Here, 11 crystals that contain arsenic are candidates for a volume per atom of 17.54 Å³, with a tolerance of 0.50 Å³. Their volumes per atom are calculated singly with SevenNet-l3i5, run in SevenNet, until one fits. As a guide, the following table gives the mean atomic mass of each crystal, already known.

| candidate | structure | mean atomic mass (u) |
|---|---|---|
| LiAsO3 | R-3 | 25.97 |
| ScB4As5 | R3m | 46.28 |
| V4Fe4Bi3As | P-43m | 94.08 |
| Sr2Ti2As2OF2 | I4/mmm | 52.76 |
| RuAs2 | Pnnm | 83.64 |
| LiZnAs | half-Heusler | 49.08 |
| AlGaIn3As5 | Cm | 81.58 |
| Ca3AsPO8 | R3m | 27.24 |
| IrAs2 | P2_1/c | 114.02 |
| Al5GaAs6 | P3m1 | 54.51 |
| Ga4InAs5 | Imm2 | 76.83 |

For crystals that contain arsenic, earlier work suggests a general tendency: where the mean atomic mass is higher, the volume per atom is mostly larger as well. The search makes use of this.

The first candidate is LiAsO3, whose volume per atom comes out as 10.01 Å³. Since the value is too low, the next candidate should have a higher mean atomic mass. Ga4InAs5, with 76.83 u, gives 24.90 Å³. A linear estimate from the last two results gives a mean atomic mass of about 51.69 u. Sr2Ti2As2OF2 is nearest among those left. Its mean atomic mass is 52.76 u, and it gives 18.06 Å³. The target should lie near a mean atomic mass of 50.93 u, by a straight line through the last two results. LiZnAs has 49.08 u, the nearest value left. The calculation gives 17.81 Å³. With this value close to 17.54 Å³, the search has found its crystal after four runs.